Locating a target surface energy within films with (010) faces that contain tin

From a set of 10 films with (010) faces that contain tin, a crystal with a surface energy of 0.8 J/m², within 0.1 J/m², is to be found by successive PBE calculations with VASP 6.6.1.

The mean nearest-neighbour distance of each candidate, as known from earlier calculations, is listed in the following table.

| candidate | crystal structure | film | mean nearest-neighbour distance (Å) |
|---|---|---|---|
| ZnAg2SnO4(010) | C2/m | 4.8 Å | 2.009 |
| PdSn(010) | Pnma | 4.0 Å | 2.718 |
| Li2Au3Sn(010) | C2/m | 8.4 Å | 2.759 |
| Si5SnC2(010) | Cm | 7.1 Å | 2.013 |
| GeSnO4(010) | P2_1/c | 9.9 Å | 1.896 |
| CdAg2Sn(010) | P2_1/m | 4.8 Å | 2.967 |
| HfSnO4(010) | P2_1/m | 5.2 Å | 2.034 |
| NiPtSn2(010) | Pnnm | 14.2 Å | 2.634 |
| SnS(010) | Pnma | 4.0 Å | 2.560 |
| Ga3Sn(010) | Cm | 7.8 Å | 2.605 |

Earlier results for films with (010) faces that contain tin show that a larger mean nearest-neighbour distance mostly goes with a lower surface energy, and this trend is used to guide the choice of candidates.

The search begins with HfSnO4(010), for which a surface energy of 1.5 J/m² is calculated. The result lies above the target, and the next candidate is therefore PdSn(010), whose mean nearest-neighbour distance is larger at 2.718 Å. A value of 0.8 J/m² is obtained. With this value, the target of 0.8 J/m² is reached, and this crystal was taken as the answer after two runs.